**Data on InP (zinc blende): volume per atom versus biaxial strain in the (001) plane**

Calculations with SevenNet-l3i5+D3(BJ) in SevenNet were used to determine at which biaxial strain in the (001) plane the volume per atom of InP (zinc blende) comes to 25.593 Å³, within 0.050 Å³. Runs are available at -1.2, 0, +1.2 and +2.4 % and at no other settings, which means the setting in question can only be one of these.

A first calculation at +1.2 % yields 25.939 Å³. It is known that stretching a crystal usually gives it more volume. With the current value too high, this pointed the search toward -1.2 %, and the run there gave 25.240 Å³.

A straight line through the last two runs reaches the target at about 0.0 %, so the nearest available setting, 0 %, is taken next and gives 25.594 Å³. This lies within the tolerance, so the search ends here after three runs.

Taken together, the runs described above are summarized below in the order of their execution.

```
strain (%)  volume per atom (Å³)
1.2                       25.939
-1.2                      25.240
0                         25.594
```